## Picking a crystal by density among crystals of space group P-6m2

The goal is to find, among 11 crystals of space group P-6m2, a crystal whose density is 7.400 g/cm³ to within 0.300 g/cm³. The density was computed with rev-vdW-DF2 in CP2K, candidate by candidate.

Known mean atomic mass for all candidates:

| candidate | mean atomic mass (u) |
|---|---|
| In2PN | 69 |
| ZrTaNb2N4 | 64 |
| ScTaP2Cl2 | 60 |
| B2PN | 17 |
| Al2B2PN3 | 19 |
| WMoAs2I2 | 114 |
| NbMoS4 | 53 |
| WAsF | 93 |
| ReMoS4 | 68 |
| Al2PN | 25 |
| Ga2PN | 46 |

For crystals of space group P-6m2, earlier results suggest that those with a higher mean atomic mass mostly have a higher density too. That helps narrow down which candidate to try.

First up: ZrTaNb2N4, with a density of 9.688 g/cm³. That's too high, so next is a crystal with a lower mean atomic mass: Ga2PN, at 46 u. It gives 4.242 g/cm³. A straight line through the last two results puts the target at a mean atomic mass of about 56 u. Of the candidates left, NbMoS4 is closest (53 u), and it gives 4.672 g/cm³. Since the result is below the target, I picked a crystal with a higher mean atomic mass, ScTaP2Cl2 with 60 u, and got 5.176 g/cm³. After four runs, I have to report that the search came up empty. The results and the search rule both point to a mean atomic mass somewhere between 60 u and 64 u, and there's no untried candidate in that interval. ScTaP2Cl2's value of 5.176 g/cm³ was the nearest we got.